**WMoO6 (P4mm): biaxial strain in the (001) plane required for a specified mean nearest-neighbour distance**

The mean nearest-neighbour distance of WMoO6 (P4mm) depends on the biaxial strain in the (001) plane, and PBEsol runs in VASP 6.6.1 are used to find where it reaches 1.808 Å, within 0.002 Å. The set of permitted settings is limited to -2, -1, 0, +1 and +2 %.

Starting at 0 %, the run returns 1.817 Å.

The current value is too high. Since stretching a crystal usually moves its atoms apart, the next run uses −1 %, which gives 1.807 Å.

The result matches the target 1.808 Å within the tolerance, so no further runs are needed.